### Search over share of Cd replaced by Zn for a wanted mean nearest-neighbour distance of CdO (rock salt)

Which share of Cd replaced by Zn gives CdO (rock salt) a mean nearest-neighbour distance of 2.198 Å within 0.010 Å? Runs with PET-OMAD-S in UPET 0.3.1 answer this. The available settings are limited to 0, 25, 50, 75 and 100 %.

Starting at 0 %, the result is 2.349 Å. The first run used the extreme setting, and its value was too high, so only settings on one side remain. Next is 25 %, giving 2.307 Å. A straight line through the last two results points to about 90 %. The nearest setting, 100 %, gives 2.134 Å. The last two runs, joined by a straight line, put the target near 72 %. At 75 %, the closest setting available: 2.203 Å. That matches 2.198 Å within tolerance, and the search stops here, after four runs.